### Crystals of space group C2: selection by formation energy

Objective: a formation energy of -0.853 eV/atom ± 0.090 eV/atom among 14 crystals of space group C2. Method: PBE in the unnamed code, one candidate per run.

Earlier calculations give the following values of volume per atom for the candidates.

```
candidate,volume per atom (Å³)
Nb5O12,16.949
ZnSi2SnO7,11.696
KCrP2S7,25.158
AlInHgTe2Se2,32.010
Si4GeC3O16,11.692
SiGe3Sn6Pb2,32.835
Au4Br3N3,21.452
In2AsP,27.998
Ga6SbAs2P3,23.160
Cd2Sn2As3P,28.559
Ti6WMoC2N2,12.885
AlInHgSe2S2,26.722
Ga2AsP,22.225
Ta3SiGe5,16.107
```

Guiding rule, from earlier results for crystals of space group C2: the volume per atom and the formation energy mostly rise together, so a larger volume per atom points to a higher formation energy.

1. The first candidate is ZnSi2SnO7. Its formation energy comes out as -2.173 eV/atom.
2. Below target. The next candidate, Ga2AsP, has a larger volume per atom of 22.225 Å³ and returns -0.385 eV/atom.
3. A straight line through the last two results puts the target at a volume per atom of about 19.469 Å³. Of the remaining candidates, Au4Br3N3 (21.452 Å³) is nearest. It gives 0.865 eV/atom.
4. Au4Br3N3 deviates from the expected trend: its value moved away from the target. Volume per atom alone does not determine the outcome. Continuing. Since the result is above target, Ti6WMoC2N2 is chosen for its smaller volume per atom of 12.885 Å³. It gives -0.834 eV/atom.

This is the crystal that was looked for, and the search ends.